Our goal was a volume per atom of 11.205 Å³, within 0.009 Å³, for HfTaNbN3 (Imm2). The question was which strain along [001] under uniaxial stress gave this, and we found out by calculation with PBE in VASP 6.6.1. We could only run calculations at 0, +1.2, +2.4 and +3.6 %, so we limited the search to these settings.

We started at 0 % and got 11.145 Å³. We were too low at this stage. Since stretching a crystal usually gives it more volume, we moved to +2.4 %, on the side that should correct this. That run gave 11.262 Å³. A linear estimate from the last two runs put the target near +1.2 %. We used +1.2 %, the closest setting we could take, and obtained 11.201 Å³. This was within the tolerance, so the search stopped here.